# Matching a wanted minimum optical phonon frequency among crystals with the wurtzite structure

Among 11 crystals with the wurtzite structure, one is sought whose minimum optical phonon frequency is 224.9 cm⁻¹, within 6.0 cm⁻¹. Each candidate is calculated in turn, using MACE-MPA-0 in MACE 0.3.16. Below, the mean nearest-neighbour distance of each candidate is given. All values stem from earlier calculations.

```
candidate  mean nearest-neighbour distance (Å)
AlN                                       1.90
InSb                                      2.86
GaSb                                      2.68
CdTe                                      2.88
GaP                                       2.39
CuH                                       1.72
MgO                                       1.99
GaN                                       1.96
MgTe                                      2.82
AlSb                                      2.69
GeSn                                      2.65
```

For crystals with the wurtzite structure, a larger mean nearest-neighbour distance mostly goes with a lower minimum optical phonon frequency. The search uses this as a guide. The first candidate is AlSb. Its minimum optical phonon frequency comes out as 52.9 cm⁻¹. This is too low. So the next candidate should have a smaller mean nearest-neighbour distance. It is AlN, with a mean nearest-neighbour distance of 1.90 Å. It gives 222.3 cm⁻¹. This crystal is the one sought. The search took two runs.